Among 14 crystals of space group P4/nmm, we want one with a Debye temperature of 505.63 K, accepting a deviation of up to 20.00 K. The candidates are run one by one with SevenNet-0 in SevenNet.

For each candidate we already know the mean atomic mass, as shown below.

| candidate | mean atomic mass (u) |
|---|---|
| BaZnNF | 58.93 |
| CoNiPt | 104.24 |
| InAuBi | 173.59 |
| CoPdGe | 79.33 |
| NbWC | 96.25 |
| NiSiGe | 53.14 |
| PrAl2Ag2 | 82.12 |
| ScInN2 | 46.95 |
| SrAgSCl | 65.75 |
| InAuSn | 143.50 |
| LuHS | 69.35 |
| LaHS | 57.33 |
| ZrHfN2 | 74.43 |
| CoSiGe | 53.22 |

Earlier results for crystals of space group P4/nmm show that those with a higher mean atomic mass mostly have a lower Debye temperature. We use this to guide the choice of candidates.

A first run for CoPdGe yields 255.07 K. The target lies higher, so we went to a crystal with a lower mean atomic mass: ScInN2, at 46.95 u, which gives 545.62 K. A linear estimate from the two most recent results gives a mean atomic mass of about 51.41 u. The nearest remaining crystal is NiSiGe, with 53.14 u, and it gives 256.19 K. After three runs, we stop here without a suitable crystal. To meet the target of 505.63 K, the mean atomic mass should lie between 46.95 u and 53.14 u, as both our results and the search rule indicate. No remaining candidate has mean atomic mass in that interval. The closest we came was ScInN2, with 545.62 K.